For Ba2Sc4ZrHfO12 (Pm), we searched for the pressure yielding a band gap of 3.40 eV within 0.01 eV, with each run calculated at the optB88-vdW level in SIESTA 5.4.2. Runs can be carried out only at 0, 4, 8 and 16 GPa, with no intermediate settings.

The search starts at 16 GPa with a result of 3.45 eV.

With the first run placed at one end of the range of settings and its result too high, all remaining candidates lie on a single side. Among them, 8 GPa comes next, and it gives 3.40 eV. The result lies close enough to 3.40 eV to fall within the tolerance, and no further runs are needed.